A target minimum direct gap among crystals of three elements

We search 11 crystals of three elements for a minimum direct gap of 0.917 eV within 0.200 eV, calculating each candidate separately with PBE in FLEUR. The calculations start from structures already relaxed with PBEsol.

Below, we list the mean atomic mass that is already known for each candidate.

```
candidate          mean atomic mass (u)
HfPbO3 (P4mm)                      86.7
CaMgF4 (P4/mmm)                    23.4
TaGaC2 (P6_3mc)                    68.7
Zn4SeS3 (P-43m)                    54.6
HfSiO4 (I4_1/amd)                  45.1
Na2ClF (R-3m)                      25.1
Pb5TeSe4 (C2/m)                   147.9
Li4NF (I4_1/a)                     10.1
Sr2MgH6 (P-3m1)                    22.8
YHSe (P-6m2)                       56.3
Tl3SbTe3 (R3m)                    159.7
```

Earlier results for crystals of three elements show that those with a higher mean atomic mass mostly have a smaller minimum direct gap. This guides the choice among the candidates. Na2ClF comes first and gives a minimum direct gap of 4.320 eV. To bring the value down, the next candidate is HfPbO3, with a higher mean atomic mass of 86.7 u. It gives 2.673 eV. The last two results, joined by a straight line, point to a mean atomic mass of about 152.4 u. Of the candidates left, Pb5TeSe4 lies closest with 147.9 u. It gives 0.369 eV. After three runs, the search stops with no crystal found. The results and the search rule place the mean atomic mass of the wanted crystal between 86.7 u and 147.9 u. No untried candidate lies in this interval. The nearest value comes from Pb5TeSe4, with 0.369 eV.